# The pressure that gives ZnCd2Te3 (I-4m2) a chosen change in volume per atom

The question here is at which pressure the change in volume per atom of ZnCd2Te3 (I-4m2) reaches -5.8 %, within 0.3 %. It is answered with Stillinger-Weber calculations in LAMMPS. Calculations for this entry are available only at 1, 2, 3 and 4 GPa.

The first run, at 4 GPa, gives -7.3 %. The opening run sat at the end of the available range and fell short of the target. Only one direction is left to try, so 3 GPa follows, with a result of -5.7 %. The result lies within the allowed deviation from the target, so the search ends after two runs.